Setting the density of ZrHfTiRuN4 (P2/m) by biaxial strain in the (001) plane

Task: find the biaxial strain in the (001) plane at which the density of ZrHfTiRuN4 (P2/m) reaches 8.771 g/cm³, within 0.020 g/cm³. Calculations use r2SCAN in VASP. Runs are possible at 0, +1.5, +3 and +4.5 % only.

We begin at 0 % and get 9.157 g/cm³. The value so far is too high. Since stretching a crystal usually lowers its density, the next setting is +1.5 %. It gives 9.020 g/cm³. A straight line through the last two runs reaches the target at about +4.2 %. The nearest available setting is +4.5 %. It gives 8.758 g/cm³. The target was 8.771 g/cm³. This result is within the tolerance, so the search stops.